**Screening of crystals of the Cu3Au type for a target Fermi velocity**

Among 9 crystals of the Cu3Au type, the aim was to find one with a Fermi velocity of 3.9 ×10⁵ m/s within 0.2 ×10⁵ m/s. The Fermi velocity was calculated for one candidate at a time with PBE in SIESTA. Structural relaxation had been carried out beforehand with PBEsol, and those structures were used without change.

Known values of the mean atomic mass for all candidates were as follows.

| candidate | mean atomic mass (u) |
|---|---|
| In3Ni | 100.8 |
| TiPd3 | 91.8 |
| MnPd3 | 93.5 |
| CuAu3 | 163.6 |
| FePt3 | 160.3 |
| AlNi3 | 50.8 |
| MnCo3 | 57.9 |
| VIr3 | 156.9 |
| ZnPt3 | 162.7 |

Candidates were selected using the trend found earlier for crystals of the Cu3Au type: a higher mean atomic mass mostly came with a higher Fermi velocity.

For In3Ni, the first crystal calculated, the result was 8.4 ×10⁵ m/s. The value was above the target. A crystal with a lower mean atomic mass, AlNi3 at 50.8 u, was calculated next and yielded 2.5 ×10⁵ m/s. According to a linear estimate, the target corresponded to a mean atomic mass of about 62.7 u. The next candidate was MnCo3 (57.9 u), which gave 2.7 ×10⁵ m/s. A linear estimate from the two most recent results put the target near a mean atomic mass of 100.5 u. The closest remaining candidate was MnPd3, with 93.5 u, which yielded 3.4 ×10⁵ m/s. The search ended without a match. From the results obtained and the rule that guided the search, the mean atomic mass of the wanted crystal was expected to lie between 93.5 u and 100.8 u, but none of the untried candidates fell in that range. The closest result was that of MnPd3, at 3.4 ×10⁵ m/s.